The question: which of 12 crystals that contain antimony has a maximum zone-centre phonon frequency without LO shift of 178.0 cm⁻¹, within 20.0 cm⁻¹? The maximum zone-centre phonon frequency without LO shift is calculated with LDA in SIESTA, for one candidate at a time. Below is the mean nearest-neighbour distance for each candidate. These values come from earlier calculations.

```
candidate      structure  mean nearest-neighbour distance (Å)
Al5Sb2As2P           R3m                                 2.48
AlGa3SbP3           P3m1                                 2.39
GaBSbP              P3m1                                 2.14
CdAuSb      half-Heusler                                 2.81
GeBiSbTe4            R3m                                 3.00
CdCuSb      half-Heusler                                 2.68
BSb                 P3m1                                 2.24
Bi3Sb                 Pm                                 3.02
Sn2SbI             P-6m2                                 3.13
Mg3SbH3            Pm-3m                                 2.59
MgPtSb      half-Heusler                                 2.71
CdAgSb      half-Heusler                                 2.80
```

For crystals that contain antimony, earlier results link mean nearest-neighbour distance and maximum zone-centre phonon frequency without LO shift. Where the mean nearest-neighbour distance is larger, the maximum zone-centre phonon frequency without LO shift is mostly lower. That steers the search. Sn2SbI comes first. Its maximum zone-centre phonon frequency without LO shift is 145.7 cm⁻¹. This is below the target. Next comes Bi3Sb, whose mean nearest-neighbour distance is smaller: 3.02 Å. It gives 120.6 cm⁻¹. Bi3Sb does not follow the rule of thumb. Its result is further from the target. Other things besides the mean nearest-neighbour distance matter, so we press on. A smaller mean nearest-neighbour distance should bring the value up. So we try GeBiSbTe4, at 3.00 Å. The result is 173.4 cm⁻¹. That matches 178.0 cm⁻¹. The search ends after three runs.